At which biaxial strain in the (110) plane does CsCl (CsCl type) reach a maximum zone-centre phonon frequency without LO shift of 162 cm⁻¹, within 2 cm⁻¹? LDA calculations in VASP answer this. The calculations can be run at -4.5, -3, -1.5 and 0 % and at no other setting.

Start at 0 %, which gives 112 cm⁻¹. Since the first run, at an end setting, already gave a value that is too low, only one side is left. Next: -3 %, giving 144 cm⁻¹. Drawing a straight line through the last two results gives roughly -4.7 %. The closest setting, -4.5 %, yields 161 cm⁻¹. This is within the tolerance of the target, so the search ends.